Question: which biaxial strain in the (0001) plane brings the electronic permittivity of SrPtTeO6 (P312) to 4.25, within 0.01? Method: PBEsol in the unnamed code. Calculations can be run at -4.5, -3, -1.5 and 0 % and at no other settings.

The first run, at 0 %, gives 4.48.
The search began at the end of the range. That first value was too high. So the remaining settings all lie on one side. Next comes −3 %, which gives 4.30.
A linear estimate from the last two runs puts the target near −3.8 %. The run is made at −4.5 %, the closest available setting. The result is 4.25.
That is within the allowed distance from 4.25. The search is complete.